Out of 10 crystals that contain caesium, the search looks for one with a minimum direct gap of 6.0 eV ± 0.2 eV. Each candidate is calculated in turn with r2SCAN in VASP 6.6.1.

Values of volume per atom from earlier calculations are available for all candidates and are shown here.

| candidate | volume per atom (Å³) |
|---|---|
| CsAgCl2 (P-3m1) | 29.600 |
| CsKF2 (P4/mmm) | 23.714 |
| Cs2LiLaBr6 (Fm-3m) | 36.119 |
| CsGeI2F (P4/mmm) | 33.666 |
| Cs2K3NaTeO2 (P-4m2) | 35.725 |
| CsPbBrCl2 (P4/mmm) | 38.328 |
| CsF (CsCl type) | 23.962 |
| Cs6CuAgO2 (P-6m2) | 40.219 |
| CsMgCl3 (P6_3/mmc) | 28.351 |
| CsNiI3 (P6_3/mmc) | 38.608 |

The choice of candidate is guided by earlier results for crystals that contain caesium: where the volume per atom is larger, the minimum direct gap is mostly smaller. For CsAgCl2, the first crystal calculated, the minimum direct gap is 3.2 eV. Since the result is below target, CsKF2 is chosen for its smaller volume per atom of 23.714 Å³. It gives 5.9 eV. The result is close enough to 6.0 eV, so this is the crystal that was looked for. The search took two runs.